# Finding the thickness of a film with (110) faces that gives TaC (rock salt) a chosen surface energy

We want to know at which thickness of a film with (110) faces the surface energy of TaC (rock salt) reaches 3.40 J/m², within 0.01 J/m². We answer this with PBE calculations in VASP. Runs are available at 4.8, 7.9, 11.1 and 14.3 Å and at no other settings.

We begin at 11.1 Å and obtain 3.25 J/m². Since the result is below the target and one run gives no direction, we add a run at 7.9 Å, which yields 3.31 J/m². The last step went the right way but not far enough, so the next run is at 4.8 Å, further on. It gives 3.40 J/m². With this result inside the tolerance, we stop after three runs.